This section identifies a crystal among 17 films with (001) faces whose ionisation energy equals 5.52 eV within 0.20 eV. Each candidate is calculated in turn with PBE in VASP 6.6.1.

Earlier calculations give the following values of mean nearest-neighbour distance for the candidates.

```
candidate	crystal structure	film	mean nearest-neighbour distance (Å)
MgSiO3(001)	Pnma	7.2 Å	1.8222
CaSe(001)	rock salt	5.9 Å	2.9269
Ba2PbO4(001)	I4/mmm	20.1 Å	2.3288
MoSBr(001)	F-43m	15.1 Å	2.4792
Ag2Te(001)	P2_1/c	7.7 Å	2.7547
Al4GeO8(001)	C2/m	22.8 Å	1.8055
MgF2(001)	rutile	9.3 Å	1.9404
YScAlN3(001)	–	13 Å, Y at the surface	2.1049
YNbO4(001)	P2/c	10.6 Å	1.9522
PbS(001)	rock salt	18.1 Å	2.7879
LuNbO4(001)	P2/c	5.2 Å	1.9235
MgTiO3(001)	C2/m	11.8 Å	1.9133
LaScO3(001)	Pnma	8.6 Å	2.1291
TlI(001)	rock salt	3.6 Å	3.5676
GeSnO4(001)	P2_1/c	5.0 Å	1.8397
ScNbO4(001)	I4_1/a	8.0 Å	1.9136
CaMg2ZnO4(001)	–	9 Å, Ca at the surface	2.1028
```

The choice of candidates follows a trend seen in earlier results for films with (001) faces. In these, a larger mean nearest-neighbour distance usually comes with a lower ionisation energy. For Ag2Te(001), the first candidate, the calculation gives 4.41 eV. To bring the value up, we move to MoSBr(001), which has a smaller mean nearest-neighbour distance (2.4792 Å). Its result is 4.95 eV. A linear estimate from the last two results places the target near a mean nearest-neighbour distance of 2.1884 Å. The nearest remaining candidate, LaScO3(001) with 2.1291 Å, yields 5.40 eV. With this result inside the tolerance, the search identifies this crystal and concludes after three runs.